**BaSrHf2O6 (P4/mmm): the strain along [001] under uniaxial stress required for a given mean nearest-neighbour distance**

Calculations with PET-OMAD-S in UPET were used to find the strain along [001] under uniaxial stress at which BaSrHf2O6 (P4/mmm) has a mean nearest-neighbour distance of 2.232 Å, within 0.001 Å. Runs can only be carried out at the following settings: -2.4, -1.2, 0, +1.2 and +2.4 %.

A first run was made at 0 % and gave 2.224 Å. It is known that stretching a crystal usually moves its atoms apart. With the current value too low, the search was therefore moved to +2.4 %, where 2.235 Å was found. A straight line through the last two results gives about +1.7 % for the target. The nearest available setting is +1.2 %, which gave 2.232 Å. That meets the target: at +1.2 %, a value of 2.232 Å was obtained, after three runs in total.